The Young's modulus is to be calculated with r2SCAN+rVV10 in VASP 6.6.1, one crystal at a time, until one of 9 crystals with the zinc-blende structure is found with a value of 111.7 GPa, within 4.0 GPa. Earlier calculations give the mean nearest-neighbour distance for every candidate, as the following table shows.

| candidate | mean nearest-neighbour distance (Å) |
|---|---|
| InSb | 2.8262 |
| InBi | 2.9139 |
| GeC | 1.9849 |
| GaSb | 2.6456 |
| InN | 2.1614 |
| InP | 2.5482 |
| YN | 2.2767 |
| CdS | 2.5368 |
| InAs | 2.6354 |

Among crystals with the zinc-blende structure, a larger mean nearest-neighbour distance has mostly gone together with a lower Young's modulus in earlier results. The search uses this as a guide.

The first candidate is GaSb, with a Young's modulus of 79.0 GPa. The result lies below the target, which points to a smaller mean nearest-neighbour distance. The next candidate is InP, with 2.5482 Å, and it gives 87.6 GPa. Assuming a linear relation through the last two results, the target corresponds to a mean nearest-neighbour distance of about 2.2753 Å. The remaining candidate closest to this is YN, with a mean nearest-neighbour distance of 2.2767 Å, and it yields 90.7 GPa. The value is too low, so the search turns to a smaller mean nearest-neighbour distance: InN, at 2.1614 Å, gives 141.8 GPa. The search is concluded at this step. Given the rule that guided it and the values obtained, the mean nearest-neighbour distance sought lies between 2.1614 Å and 2.2767 Å. Among the candidates that have not been tried, there is none in this range. For comparison, the closest result was that of YN, at 90.7 GPa, after four runs in total.